**A prescribed mean nearest-neighbour distance for La2O3 (P-3m1) and the biaxial strain in the (0001) plane required to reach it**

Calculations with PET-OMat-S, performed with UPET, are used to establish at which biaxial strain in the (0001) plane the mean nearest-neighbour distance of La2O3 (P-3m1) comes to 2.4220 Å within 0.0040 Å. The settings open to calculation are restricted to -2.4, -1.2, 0, +1.2 and +2.4 %.

The starting point is 0 %, for which 2.4426 Å is found.

Because the current result is too high and stretching a crystal usually moves its atoms apart, the search proceeds to −1.2 %. The value found there is 2.4246 Å.

This value lies within the tolerance of the target, so the search is concluded after two runs.